At which strain along [0001] under uniaxial stress does the volume per atom of ZnCd3Te2Se2 (P3m1) reach 31.094 Å³, within 0.030 Å³? Calculations with PBE in the unnamed plane-wave code answer this. Calculations are available only at -4.5, -3, -1.5 and 0 %.

The first run, at −1.5 %, gives 31.163 Å³.

So far the result is too high, and stretching a crystal usually gives it more volume. The search therefore continues with −3 %, giving 30.997 Å³.

Between −3 % and −1.5 % no further setting exists, although the target of 31.094 Å³ falls between their results. Neither is close enough. −1.5 % comes closest, at 31.163 Å³, and a straight line through both results reaches the target at roughly −2.1 %.